The aim is a minimum direct gap of 3.66 eV for Ba2ZrSnO6 (Fm-3m), within 0.03 eV. The biaxial strain in the (001) plane required is searched for with PBE in VASP 6.6.1. No settings other than -1, 0, +1 and +2 % were considered in the runs.

A first run at 0 % gives 3.75 eV. Too high a value is obtained, so a second run is made at -1 % to establish the direction. The result is 3.89 eV. The target is estimated at about +0.6 % by a straight line through the last two points. A run at +1 %, the nearest available setting, gives 3.59 eV. Neither 0 % nor +1 %, adjacent among the available settings, gives a result within the tolerance, although the target of 3.66 eV lies between them. The closest result, 3.59 eV, is obtained for +1 %. The target would be reached at about +0.6 % on a linear estimate.